Target: an in-plane stress of −5.9 GPa for GaFe4Os2Sn (Amm2), within 0.6 GPa. Setting: biaxial strain in the (010) plane. Method: MACE-MPA-0 in MACE. Runs can be done only at -2.4, -1.2, +1.2 and +2.4 %, and at no other settings.

First up is +2.4 %, giving 5.7 GPa. So far the result is too high, and more stretching needs more tensile stress. That points to +1.2 %, and the run there gives 2.9 GPa. By a linear estimate from the last two points, the target sits at about −2.6 %. The run at −2.4 %, the closest available, gives −5.9 GPa. This is close enough to −5.9 GPa, and the search ends.